## Adjustment of share of Zn replaced by Be to reach a target mean nearest-neighbour distance in ZnTe (zinc blende)

The search concerns ZnTe (zinc blende) and asks which share of Zn replaced by Be brings its mean nearest-neighbour distance to 2.6464 Å, within 0.0100 Å. The answer is obtained from r2SCAN calculations in the unnamed code. Calculations are available only at 0, 25, 50, 75 and 100 %.

Initially, a run is made at 100 %. It returns 2.4497 Å. A value that is too low at the very edge of the range leaves only one direction open. Accordingly, 50 % is tried next, with a result of 2.5170 Å. The change was in the right direction, though insufficient. Continuing further, a run at 25 % gives 2.5435 Å. Since the previous step went the right way but fell short, the next setting lies further on, at 0 %. It gives 2.6473 Å. With this result inside the tolerance, the search is complete after four runs.

The table below summarises every run described above, in the sequence in which it was performed.

```
share replaced (%)  mean nearest-neighbour distance (Å)
100                                              2.4497
50                                               2.5170
25                                               2.5435
0                                                2.6473
```